We are looking for a crystal among 15 crystals of three elements whose density is 5.75 g/cm³, give or take 0.40 g/cm³. Each candidate is calculated separately with r2SCAN in the unnamed code.

The table below lists the mean atomic mass of each candidate, which is already known.

| candidate | mean atomic mass (u) |
|---|---|
| Ga2AsP (Pm) | 61.34 |
| Co2RuSi6 (Immm) | 43.05 |
| GaCuTe2 (R3m) | 97.12 |
| Nb2InC (P6_3/mmc) | 78.16 |
| Ta5NbC6 (P-3m1) | 89.14 |
| VMoN2 (Pmm2) | 43.73 |
| GaInO3 (R-3c) | 46.51 |
| CuAuSn2 (P-6m2) | 124.48 |
| TiVO4 (Pnc2) | 27.13 |
| GaIn2N3 (P3m1) | 56.90 |
| Fe2CoPt2 (I4mm) | 112.16 |
| Nb4CN2 (I-4m2) | 58.81 |
| ZnCd3O4 (Pmmm) | 58.33 |
| CaTiN2 (P3m1) | 28.99 |
| HfCoF6 (Fm-3m) | 43.93 |

Among crystals of three elements, a higher mean atomic mass mostly goes with a higher density, according to earlier results. That helps us decide which candidate to try. Our first candidate, GaIn2N3, gives a density of 6.67 g/cm³. To bring the result down, we choose GaInO3, whose mean atomic mass of 46.51 u is lower. Its result is 7.20 g/cm³. The result for GaInO3 breaks the rule of thumb, a reminder that the mean atomic mass is not the only factor. The search continues. We are above the target. The next crystal, CaTiN2, has a lower mean atomic mass (28.99 u) and gives 3.80 g/cm³. Fitting a straight line to the last two results gives a mean atomic mass of about 39.04 u. The best match left is Co2RuSi6 (43.05 u), which comes out at 5.39 g/cm³. With this result, the crystal we were after has been found.